At which biaxial strain in the (001) plane does the volume per atom of Si3GeSn2N8 (Pm) come to 12.930 Å³, within 0.020 Å³? This is answered with PET-OMat-S in UPET 0.3.1. Runs are available only at 0, +0.75, +1.5 and +2.25 %.

At 0 %, the first run gives 12.798 Å³. The next run uses +0.75 % and gives 12.932 Å³. This choice follows from the last result, which was too low, and from the fact that stretching a crystal usually gives it more volume. This is within the tolerance. The search ends here. Interpolating between the runs gives about +0.739 % for exactly 12.930 Å³.